The aim is to find the biaxial strain in the (0001) plane at which the strain normal to the plane of NaNbO3 (R3m) reaches 0.6 %, within 0.1 %, using PBE calculations in GPAW. The available settings are -1.5, -0.75, +0.75 and +1.5 %, and runs at settings in between are not possible.

The search begins at +1.5 %, which gives -1.1 %. So far the result is too low. It is known that a crystal that is stretched in a plane usually gets thinner across it. Following this, the search moves to -0.75 % and obtains 0.6 %. Here the result falls within the tolerance around the target 0.6 %, and the search ends.